Among crystals that contain sulfur, one crystal with the wanted band gap

Calculations with optB88-vdW in SIESTA are made for one candidate after another, to find which of 9 crystals that contain sulfur has a band gap of 0.976 eV within 0.050 eV. The crystal structures had been relaxed beforehand with a different method, r2SCAN+rVV10.

For all candidates the mean atomic mass is known in advance, as listed here.

```
candidate          mean atomic mass (u)
Ga4GeTe6S (P-3m1)                  95.8
Ge4Sn4SeS7 (P1)                    66.8
GeSnSeS (Pc)                       75.6
In4GeTe6S (P-3m1)                 110.8
GeSnTeS (R3m)                      87.8
Ge4Sn4Se7S (P1)                    84.4
GeSnS2 (P2_1/c)                    63.9
GeSb4Te6S (P-3m1)                 113.1
In8WSe6S (P3m1)                   100.5
```

Within crystals that contain sulfur, earlier data show that crystals with a higher mean atomic mass mostly have a smaller band gap. This is used to direct the search.

First, GeSb4Te6S is calculated, giving 0.264 eV.

As the value is below the target, GeSnTeS is tried next, having a lower mean atomic mass (87.8 u). It yields 0.484 eV.

The result falls short of the target, so the search turns to a lower mean atomic mass. With Ge4Sn4SeS7, whose mean atomic mass is 66.8 u, the value is 1.136 eV.

By a linear estimate from the last two results, the target corresponds to a mean atomic mass of about 72.0 u. The nearest remaining candidate is GeSnSeS, at 75.6 u. It gives 0.987 eV.

This crystal fulfils the requirement. No further candidates are examined.